I looked for the pressure at which the volume per atom of Sr3SbN (Pm-3m) comes to 25.77 Å³, within 0.07 Å³, using PBEsol in VASP. Settings other than 0, 1, 2 and 3 GPa cannot be run.

I started at 0 GPa, which gives 27.20 Å³. The value so far is too high. Since pressure lowers the volume per atom, the next run was 2 GPa, which gave 26.22 Å³. A straight line through the last two runs reaches the target at about 2.9 GPa. The nearest available setting is 3 GPa, which gives 25.78 Å³. That is within the tolerance of the target, so the search ends here.